This page tracks a search through 10 crystals that contain lanthanum for a longitudinal speed of sound of 4.920 km/s within 0.090 km/s, with each candidate calculated separately in MACE 0.3.16 at the MACE-MPA-0 level.

Below is the mean nearest-neighbour distance of every candidate as obtained in earlier calculations.

| candidate | structure | mean nearest-neighbour distance (Å) |
|---|---|---|
| La2MgHfO6 | R3 | 2.141 |
| LaNi2Pd3 | Cmmm | 2.660 |
| LaScRu2O6 | R3 | 2.103 |
| La2AlRuO6 | Fm-3m | 2.069 |
| LaScTa2Se8 | Cm | 2.550 |
| LaY3Ta2Nb2O16 | C2 | 1.985 |
| La3Au3As4 | I-43d | 2.841 |
| Na2LaLuO4 | I-4m2 | 2.307 |
| La3Lu4YO12 | Pm | 2.227 |
| La2TaNbO8 | C2 | 1.998 |

Earlier results for crystals that contain lanthanum show that those with a larger mean nearest-neighbour distance mostly have a lower longitudinal speed of sound, and this guides which candidate to try next.

For La3Lu4YO12, the first candidate, the calculation yields 5.393 km/s. Because the result is too high, we choose Na2LaLuO4 next, whose mean nearest-neighbour distance of 2.307 Å is larger. Its value is 5.085 km/s. That is too high, so a crystal with a larger mean nearest-neighbour distance is next: LaScTa2Se8, whose mean nearest-neighbour distance is 2.550 Å. It gives 3.074 km/s. The search is closed without a match. In the course of three runs, the computed results and the search rule together indicated that the crystal we want should have a mean nearest-neighbour distance between 2.307 Å and 2.550 Å, yet none of the candidates still left to try has a mean nearest-neighbour distance in that span. The closest we came was with Na2LaLuO4, at 5.085 km/s.